We search for the strain along [001] under uniaxial stress at which the volume per atom of SiO2 (P4_12_12) reaches 14.53 Å³ within 0.03 Å³, using r2SCAN calculations in the unnamed code. The available settings are limited to 0, +1, +2 and +3 %.

Our starting point is 0 %, with a result of 14.32 Å³. The current value is too low. Since stretching a crystal usually gives it more volume, the next run uses +2 % and gives 14.70 Å³. A straight line through the last two runs reaches the target at about +1.1 %. The nearest available setting is +1 %, which gives 14.52 Å³. This lies within the tolerance of the target, and the search ends here.